### Finding the biaxial strain in the (001) plane that gives Ga5As4P (Imm2) a target density

Here we search for the biaxial strain in the (001) plane that brings the density of Ga5As4P (Imm2) to 4.950 g/cm³ within 0.010 g/cm³, using PET-OMat-S in UPET 0.3.1. We can only run the calculation at the following settings: -1.5, 0, +1.5 and +3 %.

Our first calculation is at 0 %. It gives 4.864 g/cm³. The current value is too low, and since stretching a crystal usually lowers its density, we choose -1.5 % for the next run. It yields 4.949 g/cm³. With this, we are within the tolerance of the target, and no further runs are needed.